Which of 11 crystals of space group P6_3/mmc that contain oxygen has a minimum direct gap of 2.15 eV, within 0.09 eV? The minimum direct gap is calculated with PBEsol in VASP 6.6.1, one candidate at a time.

From earlier calculations we already know the formation energy of every candidate. These values are collected in the following table.

```
candidate,formation energy (eV/atom)
GaAgO2,-1.33
SrSnO3,-2.03
Ba3Ta2PbO9,-2.80
CoAgO2,-0.86
KTaO2,-2.19
Ba3Nb2PbO9,-2.71
NaTaO2,-2.32
LiTaO2,-2.49
K3Mo2BrO7,-2.09
ScZn2InO5,-2.07
Mg4ScAlO7,-2.98
```

Since earlier results for crystals of space group P6_3/mmc that contain oxygen show the minimum direct gap mostly falling as the formation energy rises, we choose candidates with this in mind.

Starting with K3Mo2BrO7, we find a minimum direct gap of 3.12 eV.

We are above the target, so we move to GaAgO2, with a higher formation energy of -1.33 eV/atom. Its result is 1.84 eV.

Since the value is too low, we look for a lower formation energy. SrSnO3, at -2.03 eV/atom, gives 2.12 eV.

We have found the crystal we were looking for, which ends the search.